Calculations with PBEsol in VASP are used to identify the strain along [110] under uniaxial stress that brings the band gap of Zn6SeS5 (P-4m2) to 1.812 eV, within 0.006 eV. Calculations can be performed only at the following settings: 0, +1.5, +3 and +4.5 %.

At 0 %, the first run produces a value of 1.846 eV. Because the initial run employed an extreme setting and its result exceeded the target, the search can continue in one direction only. The setting +1.5 % is taken next and yields 1.811 eV. With this result the target of 1.812 eV is met within the tolerance, and the search is complete.